The search covers 14 crystals that contain hafnium and seeks a volume per atom of 7.5 Å³, within 0.7 Å³. The volume per atom of each candidate is calculated separately with PBE in VASP 6.6.1. Each candidate's mean atomic mass is known in advance and appears in the following table.

```json
[
  {"candidate": "HfC", "structure": "P6_3/mmc", "mean atomic mass (u)": 95.25},
  {"candidate": "HfAlB4", "structure": "P6/mmm", "mean atomic mass (u)": 41.45},
  {"candidate": "La2Hf2O", "structure": "P-3m1", "mean atomic mass (u)": 130.16},
  {"candidate": "Hf3Si2O", "structure": "P-6m2", "mean atomic mass (u)": 101.27},
  {"candidate": "Hf5H2", "structure": "I4/mmm", "mean atomic mass (u)": 127.78},
  {"candidate": "NdHf", "structure": "Fd-3m", "mean atomic mass (u)": 161.37},
  {"candidate": "La3HfO", "structure": "P6/mmm", "mean atomic mass (u)": 122.24},
  {"candidate": "Hf2H5", "structure": "P4/mmm", "mean atomic mass (u)": 51.72},
  {"candidate": "HfB2", "structure": "Ama2", "mean atomic mass (u)": 66.70},
  {"candidate": "HfGa2As2", "structure": "P4/mmm", "mean atomic mass (u)": 93.56},
  {"candidate": "Hf3Ti", "structure": "Cu3Au type", "mean atomic mass (u)": 145.83},
  {"candidate": "Ce2HfO6", "structure": "P-3m1", "mean atomic mass (u)": 61.64},
  {"candidate": "Zr4HfC3", "structure": "I4/mmm", "mean atomic mass (u)": 72.43},
  {"candidate": "Hf3NbO", "structure": "R-3m", "mean atomic mass (u)": 128.88}
]
```

Within crystals that contain hafnium, earlier results link a higher mean atomic mass to a larger volume per atom in most cases. The candidates are chosen accordingly.

The calculation for NdHf, taken first, yields 27.4 Å³.

Too high a value calls for a lower mean atomic mass, so Hf2H5 (51.72 u) follows. It gives 7.6 Å³.

With this result the search for a crystal matching 7.5 Å³ is complete.